Adjusting the density of Na6CdBr8 (Fm-3m) by varying the share of Na replaced by Li

Which share of Na replaced by Li brings the density of Na6CdBr8 (Fm-3m) to 3.87 g/cm³, within 0.04 g/cm³, was established by successive PBEsol calculations with GPAW 26.7.0. Only the settings 0, 33.3, 50, 83.3 and 100 % can be examined, as the runs are restricted to these values.

The first calculation, at 33.3 %, gives 3.69 g/cm³. To learn how the value responds, a second run at 0 % follows the first, too low, result. It gives 3.58 g/cm³. According to a linear estimate from the last two runs, the target lies near 88 %. At 83.3 %, the nearest setting available, the calculation yields 3.95 g/cm³. The straight line connecting the two latest results crosses the target at about 65 %, and the nearest available choice, 50 %, gives 3.77 g/cm³. The search thus closes without a match. The results at 50 % and 83.3 % lie on either side of the target of 3.87 g/cm³, with 83.3 % the nearer at 3.95 g/cm³, but neither is within the tolerance. Joining the two results by a straight line puts the target at approximately 68 %.